Search over strain along [001] under uniaxial stress for the minimum direct gap of Hf3SnO8 (Amm2)

The strain along [001] under uniaxial stress at which Hf3SnO8 (Amm2) has a minimum direct gap of 2.863 eV (tolerance 0.006 eV) is determined from a series of PBE calculations with VASP. Calculations are available only at -1.5, -0.75, 0, +0.75 and +1.5 %.

Starting at +1.5 %, the value obtained is 2.836 eV.

Run 1 was placed at a boundary setting and returned a value below the target. All remaining candidates lie on one side of it. The next run, at +0.75 %, returned 2.865 eV.

This satisfies the tolerance for the target value 2.863 eV, and the search ends after two runs.